Selection by cohesive energy from crystals of two elements

I ask which of 10 crystals of two elements has a cohesive energy of 2.85 eV/atom, within 0.07 eV/atom, and calculate the cohesive energy for one candidate at a time with AFQMC in the unnamed code. Before these calculations I relaxed the crystal structures with a different method, HSE06. The mean atomic mass of each candidate is already known and is listed below.

<table>
<tr><th>candidate</th><th>mean atomic mass (u)</th></tr>
<tr><td>InI (Cmcm)</td><td>120.86</td></tr>
<tr><td>InBr (Cmcm)</td><td>97.36</td></tr>
<tr><td>InCl (Cmcm)</td><td>75.13</td></tr>
<tr><td>BAs (wurtzite)</td><td>42.87</td></tr>
<tr><td>CdS (zinc blende)</td><td>72.23</td></tr>
<tr><td>SiC (wurtzite)</td><td>20.05</td></tr>
<tr><td>ZnO (wurtzite)</td><td>40.69</td></tr>
<tr><td>MgTe (wurtzite)</td><td>75.95</td></tr>
<tr><td>Cu3P (ReO3 type)</td><td>55.40</td></tr>
<tr><td>SrO2 (I4/mmm)</td><td>39.87</td></tr>
</table>

For crystals of two elements, earlier results show that a lower cohesive energy mostly comes with a higher mean atomic mass. This guides my choice among the candidates.

For InI, the first candidate, the result is 2.59 eV/atom. The value falls short of the target. Next comes MgTe, with a lower mean atomic mass of 75.95 u, and it gives 3.06 eV/atom. From the last two results, a straight line points to a mean atomic mass of about 96.02 u. I take InBr, whose mean atomic mass of 97.36 u is the closest remaining, and get 2.82 eV/atom. This is the crystal I was looking for.